At which pressure does the band gap of Sr2ZrTiO6 (P4/mmm) come to 2.385 eV, within 0.010 eV? Calculations with PBE in ABINIT answer this. The data set covers 0, 5, 10 and 15 GPa and no intermediate settings.

The search opens with a run at 0 GPa, which gives 2.344 eV.

A first run at the edge of the range gave a value that was too low. Because settings remain on one side only, 10 GPa is tried next. It gives 2.475 eV.

A straight line through the last two runs reaches the target at about 3.1 GPa. The nearest available setting is 5 GPa, which gives 2.414 eV.

Neither 0 GPa nor 5 GPa gives a result within the tolerance, even though these neighbouring settings enclose the target of 2.385 eV. The better of the two is 5 GPa, at 2.414 eV. A linear estimate between them puts the target at about 2.9 GPa.